Our question: at what share of In replaced by Al does the mean nearest-neighbour distance of ScInN2 (C2/m) reach 2.14 Å, within 0.01 Å? We answer it with PBEsol calculations in VASP. Keep in mind that we cannot pick any setting we like. Runs exist for 0, 33.3, 66.7 and 100 % and nothing else.

Run one, at 0 %, gives 2.26 Å. The first run sat at the edge of the available settings. Its result was too high, so every remaining candidate lies on one side. We try 33.3 % and get 2.19 Å. Fit a straight line to the last two points. The target falls at roughly 57 %. So we run at 66.7 %, the nearest setting. We get 2.14 Å. This is close enough to the target of 2.14 Å. We stop here.